Calculations with PET-OMat-S in UPET 0.3.1 tell us at which biaxial strain in the (11-20) plane the density of Rb5CuSe3 (P-62m) equals 3.202 g/cm³ within 0.005 g/cm³. Only the settings 0, +1, +2 and +3 % are available for a run, and the search stays within them.

Starting at +3 %, we find 3.163 g/cm³. At this point the value is too low. The next run uses +1 %, because stretching a crystal usually lowers its density, and it gives 3.232 g/cm³. A linear estimate from the last two runs puts the target near +1.9 %. We run the nearest available setting, +2 %, and obtain 3.199 g/cm³. That is close enough to the target of 3.202 g/cm³, and the search ends here.

The table lists each of these runs in turn, from first to last.

| strain (%) | density (g/cm³) |
|---|---|
| 3 | 3.163 |
| 1 | 3.232 |
| 2 | 3.199 |